I wanted to know at which biaxial strain in the (0001) plane the volume per atom of MgGeN2 (R3m) reaches 13.0 Å³, within 0.1 Å³. I answered this with calculations using PBE in VASP. Calculations are possible at -2.4, -1.2, 0, +1.2 and +2.4 % only, and at no other setting.

A first calculation at 0 % gives 12.4 Å³. The current value is too low. From physics, stretching a crystal usually gives it more volume. The next setting is therefore +2.4 %, and there the value is 12.9 Å³. The result meets the target of 13.0 Å³ within the tolerance, so the search ends after two runs.